**Crystals of space group P3m1 screened for bulk modulus**

Which of 11 crystals of space group P3m1 has a bulk modulus of 53.33 GPa, within 4.00 GPa? The bulk modulus is calculated with r2SCAN+rVV10 in the unnamed code, one candidate at a time. Earlier calculations give the volume per atom for each candidate. The values are listed below.

| candidate | volume per atom (Å³) |
|---|---|
| GaInSb2 | 31.5 |
| GeSeS | 21.4 |
| CdSn2Se2S | 24.6 |
| PbCl2 | 30.3 |
| YScInN3 | 12.8 |
| CdI2 | 35.9 |
| In2SbP | 29.9 |
| PbI2 | 42.4 |
| CdPbI4 | 38.8 |
| PbBr2 | 35.1 |
| AlGaPN | 15.4 |

Earlier results for crystals of space group P3m1 show that a larger volume per atom mostly goes with a lower bulk modulus. This guides the choice among these candidates.

For the first candidate, GaInSb2, the bulk modulus is 49.29 GPa. The result is below the target, so we pick a crystal with a smaller volume per atom. This is PbCl2, with 30.3 Å³. It yields 18.77 GPa. PbCl2 does not follow the rule of thumb. Its result lies further from the target. The volume per atom is clearly not the only factor, and the search goes on. Since the result is too low, the next choice is CdSn2Se2S, with a smaller volume per atom of 24.6 Å³. The calculation gives 60.25 GPa. Since the result is too high, the next choice is In2SbP, with a larger volume per atom of 29.9 Å³. The calculation gives 54.73 GPa. This is within the tolerance. The search is complete.